Searching crystals of space group Cm for a target bulk modulus

This section identifies which of 13 crystals of space group Cm has a bulk modulus of 135.4 GPa, within 5.0 GPa. We calculated candidates one by one with SevenNet-0 in SevenNet 0.13.0.

Earlier calculations provide the mean nearest-neighbour distance for all candidates. The table lists them.

| candidate | mean nearest-neighbour distance (Å) |
|---|---|
| Ga5Sb2AsP2 | 2.46 |
| Y2SiGeO7 | 1.80 |
| Zn2PbTe2Se | 2.66 |
| TaNb2Al7Cu2 | 2.66 |
| Al2In3AsP4 | 2.46 |
| Ga2InSb3 | 2.73 |
| Sc2In4O9 | 2.15 |
| Sc3FeBC3 | 1.89 |
| La2SiGeO7 | 1.82 |
| Al4GaB3As8 | 2.25 |
| ZnIn4SiN6 | 1.97 |
| Sc2Al3InCu3O12 | 1.95 |
| YAlGa2O6 | 1.91 |

Earlier results for crystals of space group Cm show that those with a larger mean nearest-neighbour distance mostly have a lower bulk modulus. We used this to guide the choice.

The first candidate is Sc3FeBC3. Its bulk modulus is 153.8 GPa. To lower the result, we chose ZnIn4SiN6, whose mean nearest-neighbour distance is larger (1.97 Å). This gives 132.3 GPa. This crystal meets the target of 135.4 GPa, and the search ends.